The question here is at which pressure the density of Ba2TiSnO6 (Fm-3m) reaches 6.894 g/cm³, within 0.020 g/cm³. We answer it with rigid-ion Morse calculations in LAMMPS 22 Jul 2025. Keep in mind that runs are possible only at 0, 3, 6 and 9 GPa, and at no other setting.

First we try 0 GPa. The result is 6.657 g/cm³.
The result is too low. It helps to recall that pressure raises the density. Following that, we try 6 GPa, which gives 6.894 g/cm³.
Close enough, so no further runs are needed.